Which of 13 films that contain barium has an electron affinity of 2.61 eV, within 0.10 eV? We calculate the electron affinity for one candidate at a time. Each run uses PBEsol in the unnamed plane-wave code. The table below lists the band gap of each candidate from earlier calculations.

| candidate | crystal structure | film | band gap (eV) |
|---|---|---|---|
| BaZnF4(010) | Cmc2_1 | 21.8 Å | 4.63 |
| BaTiS4(001) | C2/c | 13.9 Å | 1.22 |
| Ba3MoO6(010) | C2/m | 6.0 Å | 2.66 |
| Ba2CdAs2(100) | Cmc2_1 | 6.8 Å | 0.65 |
| BaAlGeF(101) | P4/nmm | 3.9 Å | 0.67 |
| BaSrCu2O3(100) | – | 13 Å, Sr at the surface | 1.54 |
| BaRu2O6(11-20) | P-31m | 5.3 Å | 0.37 |
| BaMg2As2(11-20) | P-3m1 | 6.7 Å | 0.66 |
| BaMoO4(001) | I4_1/a | 12.6 Å | 3.92 |
| Ba2Sn3O8(110) | C2/m | 17.1 Å | 1.98 |
| Ba2CuP2S2O6(001) | – | 13 Å, S at the surface | 0.18 |
| BaCl2(10-10) | P-62m | 13.8 Å | 4.63 |
| BaNaP(10-10) | P-62m | 20.4 Å | 0.60 |

Among films that contain barium, a larger band gap mostly goes with a smaller electron affinity. This is known from earlier results. It guides the choice of candidates. The first candidate is Ba2CuP2S2O6(001). Its electron affinity comes out as 6.25 eV. We are above the target. Next is BaZnF4(010), with a larger band gap of 4.63 eV. Its result is 2.63 eV. This crystal meets the tolerance. The search ends after two runs.